This search uses MACE-MPA-0 in MACE 0.3.16 to find out at which biaxial strain in the (0001) plane the strain normal to the plane of CaIn2 (P6_3/mmc) comes to 1.768 %, within 0.200 %. The available settings are limited to -2.4, -1.2, +1.2 and +2.4 %.

The first run, at −1.2 %, gives 0.837 %. The current value is too low. It is known that a crystal that is stretched in a plane usually gets thinner across it, so −2.4 % is the sensible next setting. It gives 1.774 %. Close enough to 1.768 %, so no further runs are needed. Interpolated between the runs, the precise target of 1.768 % corresponds to about −2.39 %.